At what biaxial strain in the (0001) plane does the maximum atomic spin moment of VW3Se3S5 (P3m1) reach 0.91 μB, to within 0.01 μB? In this example we answer that question with PBEsol calculations in CP2K. Note for beginners: the structures were not relaxed with the same method. That step was done beforehand with rev-vdW-DF2. We are limited to a fixed set of settings here, namely 0, +1, +2 and +3 %, so no other values can be chosen.

We begin at 0 %, which gives 0.85 μB. Our first run sat at one end of the range of settings, and the value it gave was too low. The only way forward is towards the other end, so we try +2 % next and obtain 0.91 μB. This is within the tolerance, so the search ends here.